At which pressure does the minimum optical phonon frequency of MoC (WC type) reach 541.9 cm⁻¹, within 2.0 cm⁻¹? Calculations with RPBE in SIESTA 5.4.2 answer this. A run can be set up at 0, 3, 6, 9 and 12 GPa, but not at any other setting.

At 6 GPa, the first value is 535.7 cm⁻¹.

That is too low. One run does not show which way to go, so a second run is made at 9 GPa. It gives 545.8 cm⁻¹. The target of 541.9 cm⁻¹ falls between two neighbouring settings, 6 GPa and 9 GPa. Neither result is close enough. The closer of the two is 9 GPa, which gives 545.8 cm⁻¹. Drawing a straight line between the results, the target corresponds to about 7.8 GPa.